This section determines the shear strain between [110] and [001] for which the minimum direct gap of CaO (rock salt) is 3.769 eV within 0.004 eV. All runs use LDA in FLEUR MaX-R8.1. The crystal structures had been relaxed with r2SCAN before these calculations. Runs are available at 0, +1.5, +3 and +4.5 % and at no intermediate or further settings.

A first run at 0 % results in 3.856 eV.

The first run used a setting at one end of the available range, and the result was too high. Only settings on one side are therefore left, and +3 % was run next. It gave 3.801 eV.

From the last two runs, a linear estimate gives roughly +4.7 %. The next run is therefore at +4.5 %, the nearest possible setting, and gives 3.770 eV.

This meets the target within the tolerance. The search stops here, with three runs made in total.